Out of 13 crystals that contain gold we seek one whose density is 19.98 g/cm³ to within 0.40 g/cm³, computing the density for one candidate at a time with PBEsol in GPAW 26.7.0. For every candidate, the mean atomic mass is known in advance:

```
candidate      structure  mean atomic mass (u)
Na2AlAuCl6        P4/mmm                  48.3
Au5Sn                R32                 183.9
CuAuSnSb            P3m1                 125.2
AuPt                  Pm                 196.0
Cu4Au3PdSn4         Amm2                 118.9
Ag5Au4Sn3           P3m1                 140.3
LiAuCl2           P4/mmm                  68.7
NiAu2Sn            F-43m                 142.8
Al3Au             I4/mmm                  69.5
NaAu2        cubic Laves                 139.0
In2Ag3Au           P-6m2                 125.0
Cu2Au             I4/mmm                 108.0
Ga4AgAu           Pmn2_1                  97.3
```

A guide for the search comes from earlier results for crystals that contain gold. Within this group, a higher mean atomic mass mostly goes with a higher density.

LiAuCl2 is calculated first, and its density is 6.45 g/cm³.

The result lies below the target, which points to a higher mean atomic mass. The next candidate is AuPt, with 196.0 u, and it gives 20.19 g/cm³.

The result matches the target of 19.98 g/cm³ within the tolerance, and this crystal is the one sought. The search ends after two runs.